Search among crystals that contain aluminium for a target minimum direct gap

The minimum direct gap of 11 crystals that contain aluminium is calculated one by one with PBEsol in VASP until one comes to 0.683 eV within 0.100 eV. Known mean nearest-neighbour distance of the candidates, from earlier calculations:

```
candidate,structure,mean nearest-neighbour distance (Å)
Al2Ga2InN5,Cm,1.926
AlGaIn2As3P,Cm,2.466
MgHfAl2O6,R32,1.904
AlGaSbN3,Cc,1.904
Al2In3As5,I-4m2,2.550
NaAlHg2S4,I-42m,2.386
AlN,zinc blende,1.896
Sc4AlGaN6,P4/nmm,2.123
Y2Sc2AlInN6,P2/m,2.258
AlCuSi2O6,C2/c,1.655
HfAlAu,half-Heusler,2.689
```

Within crystals that contain aluminium, earlier data link a larger mean nearest-neighbour distance with a smaller minimum direct gap in most cases. This guides the choice, and the rule is not applied beyond crystals that contain aluminium.

1. The first candidate is AlN, with a minimum direct gap of 4.075 eV.
2. Too high: the search moves to a larger mean nearest-neighbour distance, choosing HfAlAu (2.689 Å). The result is 0.665 eV.

HfAlAu comes out at 0.665 eV, within tolerance, and the search ends after two runs.